The search covers 14 crystals that contain tantalum. Sought: a formation energy of -0.909 eV/atom within 0.100 eV/atom, calculated with PBEsol in VASP 6.6.1, one candidate per run.

Candidates and their mean nearest-neighbour distance from prior calculations:

```
candidate       structure  mean nearest-neighbour distance (Å)
HfTa3WC5             Imm2                                2.209
Ba3LaTa3O12           R3m                                2.089
Ta5NbN6               P-6                                2.076
TaVCdO6                Cm                                1.851
TaSnTe2S2            Imm2                                2.583
HfTa3C2              C2/m                                2.190
Hf3Ta3C4             P3m1                                2.189
TaV4Mo              F-43m                                2.615
TaAlNi2           Heusler                                2.563
TaNbMnO6           P4_2nm                                1.998
TaPtSi       half-Heusler                                2.575
TaSbO4             Pmn2_1                                1.991
LaScTaNbO8             Cm                                1.976
Ti2TaAl3Co6          Pmm2                                2.468
```

For crystals that contain tantalum, mean nearest-neighbour distance and formation energy have mostly risen together in earlier results: a larger mean nearest-neighbour distance, a higher formation energy. Candidates are picked accordingly.

Starting with TaV4Mo, the formation energy comes out as -0.088 eV/atom. A smaller mean nearest-neighbour distance should lower the result. Candidate Ti2TaAl3Co6 (2.468 Å) gives -0.367 eV/atom. A linear estimate through the last two points gives a mean nearest-neighbour distance of about 2.182 Å. Candidate Hf3Ta3C4 (2.189 Å) is nearest and gives -0.591 eV/atom. Since the value is above the target, Ba3LaTa3O12 follows, with its smaller mean nearest-neighbour distance of 2.089 Å. It gives -3.139 eV/atom. No crystal found. The results and the search rule place the mean nearest-neighbour distance of the wanted crystal between 2.089 Å and 2.189 Å. None of the remaining untried candidates lies in that interval. Nearest value: -0.591 eV/atom, for Hf3Ta3C4.